Calculations with PBE+D3(BJ) in Quantum ESPRESSO are made for one candidate at a time, to find which of 10 crystals of three elements has a band gap of 2.03 eV within 0.10 eV. All calculations were performed on structures relaxed with r2SCAN. The table below gives the mean atomic mass, which is known beforehand for each candidate.

```
candidate          mean atomic mass (u)
CdZnS2 (R3m)                      60.48
Ga2SbAs (P3m1)                    84.03
Cs2PbF6 (Fm-3m)                   65.22
InCu4Bi (P-6m2)                   96.33
Al6As5P (Pm)                      47.29
Zn2AsBr (R-3m)                    71.40
In2AsN (Pmn2_1)                   79.64
Mg4PBr5 (P-62m)                   52.77
SnSiO4 (P2)                       35.13
NaBiS2 (I4_1/amd)                 74.02
```

Earlier results for crystals of three elements indicate that a higher mean atomic mass mostly comes with a smaller band gap, and the candidates are chosen with this in mind.

A band gap of 1.32 eV is obtained for the first candidate, CdZnS2. The result falls short of the target, and a candidate with a lower mean atomic mass is therefore chosen, namely Mg4PBr5 (52.77 u). It yields 2.01 eV. The target is met by this crystal, so no further candidates are examined.